Finding a chosen mean nearest-neighbour distance in one of the crystals of space group P3m1

The task is to find a crystal with a mean nearest-neighbour distance of 2.20 Å, within 0.02 Å, among 11 crystals of space group P3m1. Calculations run one by one with PET-OMAD-S in UPET. Candidates and their known mean atomic mass:

```
candidate,mean atomic mass (u)
NbSi5Ge3C3,40.6
TiTa7Al2C6,90.0
CuAuSnBi,147.1
GaAlP2,39.7
Ge5C7,37.3
Mg2Zn2SeS3,44.3
Y3Al2InN6,43.3
MgZn2S3,41.9
ZrNb2CN2,52.8
Zn3BeSeS3,47.5
Zn2Cd2Te2SeS,90.2
```

Known trend for crystals of space group P3m1: mean atomic mass and mean nearest-neighbour distance mostly rise together. The choice of candidates follows this.

First: NbSi5Ge3C3. Result: 2.06 Å. That is too low. Next comes a crystal with a higher mean atomic mass: ZrNb2CN2, at 52.8 u. It gives 2.21 Å. The target was 2.20 Å. This crystal meets it. No further candidates are needed.